Matching a wanted maximum zone-centre phonon frequency without LO shift among crystals of two elements

Which of 13 crystals of two elements has a maximum zone-centre phonon frequency without LO shift of 340.1 cm⁻¹, within 20.0 cm⁻¹? We calculate the maximum zone-centre phonon frequency without LO shift for one candidate at a time, with PBE+D3(BJ) in CP2K 2026.2.

The volume per atom of each candidate is known from earlier calculations:

\begin{tabular}{lrr}
\hline
candidate & structure & volume per atom (Å³) \\
\hline
SnS2 & CdI2 type & 22.42 \\
ZnO & P4\_2/mnm & 12.77 \\
ZnS & P6\_422 & 17.60 \\
AlN & zinc blende & 10.39 \\
CsI & rock salt & 57.51 \\
Al3In & I4/mmm & 18.47 \\
InAg3 & Cu3Au type & 18.01 \\
SrS & rock salt & 27.24 \\
BaB6 & Pm-3m & 10.99 \\
HgSe2 & Pa-3 & 25.75 \\
SiGe3 & P3m1 & 22.30 \\
AgSe & zinc blende & 25.63 \\
CdSe & wurtzite & 29.03 \\
\hline
\end{tabular}

Earlier results for crystals of two elements show that those with a larger volume per atom mostly have a lower maximum zone-centre phonon frequency without LO shift. This guides the choice.

ZnO comes first and gives 564.4 cm⁻¹. This is too high, so next is a crystal with a larger volume per atom: SnS2, with 22.42 Å³. It gives 327.6 cm⁻¹. The target of 340.1 cm⁻¹ is met, and the search ends with this crystal.